So for ZrSiC2 (P6_3mc), we're looking for the biaxial strain in the (0001) plane where the mean nearest-neighbour distance comes out at 1.9805 Å, within 0.0010 Å. The runs are optB88-vdW, done in VASP 6.6.1. We can't pick any setting we like. We can run at -3, -2, -1 and 0 %, and only there.

First run: 0 %. Result: 1.9832 Å. So far the value is too high. We know that stretching a crystal usually moves its atoms apart. So the next setting is −2 %. It gives 1.9718 Å.

So the target lies between the results at −2 % and 0 %. We pick −1 %, which sits between them. It gives 1.9775 Å. So the search ends without a match. The target is 1.9805 Å. It sits between −1 % and 0 %. There is no setting between those two. The best we have is 0 %, which gives 1.9832 Å. A linear estimate puts the target at about −0.5 %.

Here are all the runs, in the order we made them.

| strain (%) | mean nearest-neighbour distance (Å) |
|---|---|
| 0 | 1.9832 |
| −2 | 1.9718 |
| −1 | 1.9775 |